# Selecting among crystals that contain lanthanum by net spin moment per atom

Using PBEsol in Quantum ESPRESSO, we calculate the net spin moment per atom of 13 crystals that contain lanthanum one by one until we find a value within 0.03 μB of 0.76 μB. The table below lists the density of states near the Fermi level of each candidate, taken from earlier calculations.

| candidate | DOS within 0.2 eV of the Fermi level (states/eV per atom) |
|---|---|
| LaMn2Si2 (I4/mmm) | 0.6 |
| LaCoSi (P4/nmm) | 0.5 |
| La2FeSiO6 (P4/mmm) | 0.2 |
| La2CdMoO6 (R-3) | 0.4 |
| La2ZrCoO6 (P4/mmm) | 0.2 |
| La2ZrNiO6 (P4/mmm) | 0.2 |
| La2VCrO6 (R-3) | 0.6 |
| LaMn2Ge2 (I4/mmm) | 0.7 |
| La2MoN2O2 (P-6m2) | 0.3 |
| KLaRu2O6 (Imm2) | 0.6 |
| La2CrNiO6 (R-3) | 0.6 |
| La2ScRuO6 (Fm-3m) | 0.3 |
| LaVO3 (R-3c) | 0.5 |

We rely on a trend seen earlier for crystals that contain lanthanum: where the density of states near the Fermi level is higher, the net spin moment per atom is mostly larger as well. This helps decide which candidate comes next.

The calculation for LaMn2Si2, our first candidate, returns 0.68 μB. Since the value is too low, the next choice is LaMn2Ge2, whose density of states near the Fermi level of 0.7 states/eV per atom is higher. It yields 0.77 μB. This crystal falls within the tolerance of the target, so the search ends with it.